**Tuning the volume per atom of ScAl3O6 (P-3m1) by biaxial strain in the (0001) plane**

For ScAl3O6 (P-3m1), the biaxial strain in the (0001) plane that gives a volume per atom of 9.71 Å³, within 0.02 Å³, is sought with PET-MAD-S 1.6 calculations in UPET. The search is limited to runs at -3, -2, -1 and 0 %.

Run one: -2 %, with 9.46 Å³. The value so far is too low. Since stretching a crystal usually gives it more volume, the next run uses 0 %, which gives 9.72 Å³. That meets the target: at 0 %, the result is 9.72 Å³, against 9.71 Å³, after two runs. Interpolation between the runs gives about -0.08 % for exactly 9.71 Å³.